### Finding the biaxial strain in the (100) plane that gives BaTeCNCl (P2_1/m) the wanted band gap

Here the target is a band gap of 3.41 eV for BaTeCNCl (P2_1/m), within 0.01 eV, and the quantity we vary is the biaxial strain in the (100) plane. Calculations are done with mBJ in VASP 6.6.1. Each crystal structure was first relaxed with PBE, and the calculations started from these geometries. Keep in mind that calculations are available only at -1.2, 0, +1.2 and +2.4 %, so the answer has to be one of these settings.

The calculation at −1.2 % comes out at 3.24 eV. A value that is too low at an extreme setting leaves only one direction open. Accordingly, 0 % was examined next, and it gave 3.32 eV.

A linear estimate from the last two points puts the target near +1.4 %. We take the closest setting, +1.2 %, and obtain 3.42 eV. That is close enough to the target of 3.41 eV, and the search ends after three runs.